The question is at which strain along [111] under uniaxial stress the volume per atom of Si3SnC4 (P-43m) reaches 11.26 Å³, within 0.01 Å³. I answered it with LDA calculations in the unnamed code. Keep in mind that runs are only possible at -1.6, -0.8, 0, +0.8 and +1.6 %, so the answer has to be one of those settings.

The first run, at 0 %, gives 11.33 Å³. The current value is too high, and stretching a crystal usually gives it more volume. That makes −1.6 % the sensible next step. It gave 11.20 Å³. A straight line through the last two runs hits the target at about −0.86 %. The nearest setting available is −0.8 %, which gives 11.26 Å³. Good enough, as it's inside the tolerance, and the search ends there.